This search goes through 10 crystals of two elements one at a time, calculating the Fermi velocity with LDA in Quantum ESPRESSO, until one reaches 2.87 ×10⁵ m/s within 0.20 ×10⁵ m/s. The geometries used here come from an earlier relaxation with r2SCAN. Known values of the mean atomic mass for the candidates are as follows.

| candidate | structure | mean atomic mass (u) |
|---|---|---|
| TiPd2 | Immm | 86.9 |
| In2Pd | I4/mmm | 112.0 |
| NbNi3 | I4/mmm | 67.2 |
| CuO | zinc blende | 39.8 |
| KS | NiAs type | 35.6 |
| ZrAl | Cmcm | 59.1 |
| CuSe | zinc blende | 71.3 |
| LaAu | Cmcm | 167.9 |
| SnC | WC type | 65.4 |
| TiSe | NiAs type | 63.4 |

Earlier results for crystals of two elements suggest that the Fermi velocity is mostly higher where the mean atomic mass is higher, and the search uses this as a guide.

For CuSe, the first candidate, the Fermi velocity is 5.37 ×10⁵ m/s. That is too high, so next is a crystal with a lower mean atomic mass: KS, at 35.6 u. It gives 2.72 ×10⁵ m/s. This is the crystal sought, so the search ends here.